To find where the volume per atom of ZnCo2Si (P4/mmm) equals 10.672 Å³ within 0.080 Å³, we vary the share of Zn replaced by Cd and calculate each setting with HSE12 in the unnamed code. We compute this quantity only at 0, 33.3, 66.7 and 100 %.

We start at 66.7 % and obtain 11.760 Å³. This is too high, and a single run does not show which way to go, so we add a second run at 0 %, which gives 10.671 Å³.

This result lies within the tolerance, and the search ends. The runs, interpolated, reach precisely 10.672 Å³ at approximately 0.1 %.